## Locating the share of Y replaced by In at which Y3AlO6 (R3) reached the desired lattice parameter a

Calculations with PBEsol in VASP were made to find at which share of Y replaced by In the lattice parameter a of Y3AlO6 (R3) would come to 5.4710 Å, with a tolerance of 0.0090 Å. Only the settings 0, 33.3, 66.7 and 100 % were open to calculation.

The value obtained in the first run, at 66.7 %, was 5.3816 Å.

As the result lay below the target and the direction was not yet known, a second run was made at 33.3 %. This gave 5.4673 Å.

With this value inside the tolerance, the search was complete after two runs.